A target electron affinity among films with (111) faces that contain fluorine

An electron affinity of 0.903 eV, within 0.200 eV, is sought among 8 films with (111) faces that contain fluorine. Candidates are calculated one after another with r2SCAN in the unnamed code. Earlier calculations give the mean nearest-neighbour distance of each candidate. The table below lists them.

| candidate | crystal structure | film | mean nearest-neighbour distance (Å) |
|---|---|---|---|
| SrF2(111) | fluorite | 10.2 Å | 2.488 |
| Ge3F(111) | – | 10 Å, H-capped, F at the surface | 2.089 |
| Cd3Cl2F4(111) | – | 10 Å, Cl at the surface | 2.369 |
| Ca3Br2F4(111) | – | 9 Å, Br at the surface | 2.461 |
| CdF2(111) | fluorite | 9.5 Å | 2.334 |
| Ca3Cl2F4(111) | – | 9 Å, Cl at the surface | 2.430 |
| CaF2(111) | fluorite | 12.6 Å | 2.345 |
| Cd3Br2F4(111) | – | 10 Å, Br at the surface | 2.394 |

Earlier results for films with (111) faces that contain fluorine show that those with a larger mean nearest-neighbour distance mostly have a smaller electron affinity. This trend guided the choice of candidates.

The first candidate is Cd3Cl2F4(111). Its electron affinity is 5.013 eV. This lies above the target. A larger mean nearest-neighbour distance is needed. SrF2(111) has 2.488 Å and gives 0.880 eV. This is the crystal that was looked for. No further crystals were checked.